### Finding the biaxial strain in the (0001) plane that gives MgTe (wurtzite) a target volume per atom

The aim is to find the biaxial strain in the (0001) plane at which MgTe (wurtzite) has a volume per atom of 31.6 Å³ (tolerance 0.1 Å³). Calculations were run with LDA in SIESTA. The available settings are limited to -3.6, -2.4, -1.2 and 0 %.

Starting at 0 %, the value obtained is 32.9 Å³.

It is known that stretching a crystal usually gives it more volume. As the value at this point was too high, -2.4 % was chosen next and returned 32.1 Å³.

On a straight-line estimate the target falls at about -3.9 %, so the next run is at the nearest setting, -3.6 %. It gives 31.6 Å³.

The value is accepted, being within the tolerance, and the search ends.

Each run mentioned above appears in the table that follows, listed in the order in which it was carried out.

```
strain (%)  volume per atom (Å³)
0                           32.9
-2.4                        32.1
-3.6                        31.6
```